The thickness of a film with (110) faces at which CdS (zinc blende) reaches a target band gap

To find where the band gap of CdS (zinc blende) equals 3.10 eV within 0.02 eV, we vary the thickness of a film with (110) faces and calculate each setting with GLLB-SC in GPAW 26.7.0. We use crystal structures that were previously relaxed with PBE. We compute this quantity only at 6.3, 8.4, 10.5 and 12.6 Å.

At 10.5 Å, the calculation yields 2.93 eV.

A second run at 8.4 Å gives 3.10 eV. It is needed because the first value is too low and one run does not show which way to move.

This result lies within the tolerance, and the search ends.